The question now is at which biaxial strain in the (001) plane the volume per atom of GaIn2Se3 (C2/m) reaches 24.615 Å³, to within 0.030 Å³. I answer it with LDA calculations in CP2K 2026.2. Keep in mind that the only settings I am able to compute are -4.5, -3, -1.5 and 0 %.

To start, I take 0 % and get 24.221 Å³. My first run used a setting at one end of the range, and the value came out too low. That leaves settings on one side only, so I try -3 % next, which gives 24.601 Å³. This is near enough to 24.615 Å³, and the search is finished.